The task is to find, among 10 crystals that contain hafnium, a crystal with a mean nearest-neighbour distance of 2.414 Å, within 0.030 Å. Candidates are calculated one at a time with PET-OMat-S in UPET 0.3.1.

The mean atomic mass of each candidate is already known and is listed below.

```
candidate         mean atomic mass (u)
HfAl (Cmcm)                     102.74
HfSiO4 (F-43m)                   45.10
Zr2HfSi3N8 (P1)                  39.80
Hf2CoNi3Si4 (Cm)                 70.43
HfS2 (Pca2_1)                    80.87
ZrHfMo2N4 (Pmm2)                 64.71
HfTiV2Si4 (Pm)                   55.07
Hf2Ta3N5 (R-3m)                  96.99
HfMoP2 (P-3m1)                   84.10
HfSi5N8 (I-4)                    30.78
```

The choice of candidates follows a trend seen in earlier results for crystals that contain hafnium, where a higher mean atomic mass mostly goes with a larger mean nearest-neighbour distance.

1. The calculation for HfSi5N8, chosen first, gives a mean nearest-neighbour distance of 1.766 Å.
2. The result is too low. The next candidate, HfS2, has a higher mean atomic mass (80.87 u) and gives 2.529 Å.
3. From a straight line through the last two results, the target corresponds to a mean atomic mass of about 73.32 u. The nearest candidate left is Hf2CoNi3Si4, with 70.43 u. It gives 2.378 Å.

Outcome of the screening: no match. Expected range of mean atomic mass, from the results and the search rule: 70.43 u to 80.87 u. Untried candidates in that range: none. Closest computed value: 2.378 Å, for Hf2CoNi3Si4.